We search 13 crystals that contain gold for a bulk modulus of 61.71 GPa, within 3.00 GPa, calculating one candidate at a time with PBE in GPAW. From earlier calculations, the formation energy of each candidate is already known, and the values are listed below.

```
candidate	formation energy (eV/atom)
Ag3Au (Cu3Au type)	-0.0486
Zn2AgAu (Heusler)	-0.1549
RbKAu2 (Heusler)	-0.2847
YAu (CsCl type)	-0.8922
ScZn2Au (Heusler)	-0.4607
AgAu (R-3m)	-0.0460
CuAuSn2 (P-3m1)	-0.1244
BaAuBi (P6_3/mmc)	-0.8202
LaMgAlAu (F-43m)	-0.4928
Nb6AuPt (Pm-3)	-0.2629
ZnAu (CsCl type)	-0.2200
Ga2Au (antifluorite)	-0.2639
Na2Au3 (Immm)	-0.3353
```

Among crystals that contain gold, a higher formation energy has mostly gone together with a higher bulk modulus in earlier results. This trend, which we apply only within crystals that contain gold, guides our choice.

For the first candidate, CuAuSn2, the calculation gives 75.95 GPa.

The result is too high, so we pick ZnAu, which has a lower formation energy of -0.2200 eV/atom. Its calculation gives 117.88 GPa.

With ZnAu, the value moved away from the target instead of towards it, which shows that the formation energy is not the only factor. We continue the search. Since the result is above the target, we turn to a crystal with a lower formation energy, namely LaMgAlAu (-0.4928 eV/atom). It gives 61.85 GPa.

This crystal satisfies the target of 61.71 GPa, which ends the search.